Goal: a volume per atom of 35.275 Å³ for Sn (diamond), within 0.040 Å³, set by biaxial strain in the (001) plane. All runs are GFN1-xTB calculations in tblite. Runs are possible only at 0, +1.5, +3 and +4.5 %.

A first calculation at 0 % yields 34.435 Å³. The current value is too low, and stretching a crystal usually gives it more volume. The search therefore moves to +1.5 %. The result there is 34.756 Å³. From a straight line through the last two points, the target lies near +3.9 %. At +4.5 %, the nearest setting, the result is 35.267 Å³. The search ends at +4.5 %: 35.267 Å³ meets 35.275 Å³, after three runs.